The objective is to find, among 13 films with (110) faces, a crystal whose ionisation energy is 4.9 eV within 0.1 eV. Each candidate is calculated separately with PBE in the unnamed code.

The following table summarises the band gap of the candidates, taken from earlier calculations.

```
candidate         crystal structure                     film  band gap (eV)
Si2GeC(110)                  Pmc2_1                    6.0 Å            0.4
PbSe(110)                 rock salt                    8.8 Å            1.2
Mg2As2O7(110)                  C2/m                    5.2 Å            3.3
GaP(110)                zinc blende                   11.7 Å            1.2
TiS2(110)                    Pca2_1                   12.7 Å            0.6
AlN(110)                zinc blende                    6.2 Å            2.4
BAs(110)                zinc blende                    8.5 Å            0.5
AlB2P3(110)                  Cmc2_1                    5.2 Å            0.9
Ba2ZnMoO6(110)                Fm-3m                    8.7 Å            1.6
Cs2TlMoF6(110)                Fm-3m                   10.1 Å            0.7
Li5Zn7Ag2P7(110)                  –  14 Å, Ag at the surface            0.6
LiZnP(110)             half-Heusler                    6.1 Å            0.8
SnS2(110)                     I-42d                   10.9 Å            1.5
```

Within films with (110) faces, earlier results show a higher ionisation energy for most of those with a larger band gap. This serves as a guide in choosing among the candidates.

For SnS2(110), the first candidate, the calculated ionisation energy is 6.6 eV. Since the result exceeds the target, the next candidate should have a smaller band gap. This is Si2GeC(110) (0.4 eV), which gives 4.9 eV. The search is therefore complete, with this crystal as the result after two runs.